Among 10 crystals of space group Cmcm, which one comes to a formation energy of -0.68 eV/atom, within 0.10 eV/atom? To find out, PBE+U calculations are run in VASP, one crystal at a time. We already have the mean atomic mass for all candidates, as listed here.

```
candidate,mean atomic mass (u)
VAl2F9,23.0
GdY2GaNi3,83.0
BaLa2Co2O7,53.8
KVAgO3,41.0
KNaVF5,26.0
Eu2Al9Ir3,80.2
MnCuPO4,30.5
ScNiF5,28.4
KNa2NiO3,27.4
GdGa3Co2,80.7
```

For crystals of space group Cmcm, earlier results suggest that mean atomic mass and formation energy rise together: a higher mean atomic mass usually means a higher formation energy. This is how the candidates are chosen. Candidate 1 is GdGa3Co2. The calculation gives -0.44 eV/atom. The result is too high. We move to a crystal with a lower mean atomic mass, Eu2Al9Ir3 (80.2 u), which gives -0.71 eV/atom. So this crystal meets the target -0.68 eV/atom, and no further candidates need to be checked.